Which of 10 crystals that contain oxygen has a maximum instantaneous d-shell moment of 4.820 μB, within 0.100 μB? The maximum instantaneous d-shell moment is calculated with PBEsol+DMFT in w2dynamics 1.1.5 on the bands of Quantum ESPRESSO 7.5, one candidate at a time. The crystal structures had been relaxed with r2SCAN before these calculations. The DMFT results are for the paramagnetic state at 600 K. Before the search, the maximum lasting d-shell moment of each candidate is known from previous calculations, as listed below.

```
candidate           max. lasting moment of a d shell (μB)
MnO (P4_2/mmc)                                       4.74
Sr2Cu3O5 (Cmmm)                                      0.34
SrLaTi2O6 (I-42m)                                    0.19
BaTiAl2O6 (P4/mmm)                                   0.00
ZrFe2PbO6 (R32)                                      4.67
LaTiO3 (Pnma)                                        0.42
Ti4C3O (Cmmm)                                        0.07
PdRhO2 (R-3m)                                        0.09
NbRuO4 (Pmn2_1)                                      0.35
Mn3MoO6 (R-3)                                        4.80
```

Earlier results hold a useful trend for crystals that contain oxygen. Their maximum instantaneous d-shell moments mostly rise with their maximum lasting d-shell moments, so a larger maximum lasting d-shell moment points to a larger maximum instantaneous d-shell moment, and this guides the choice. We start with NbRuO4 and obtain 1.384 μB. Too low, so we move to a larger maximum lasting d-shell moment. For MnO, with 4.74 μB, the result is 4.764 μB. The match is within the tolerance, so the search over crystals is complete.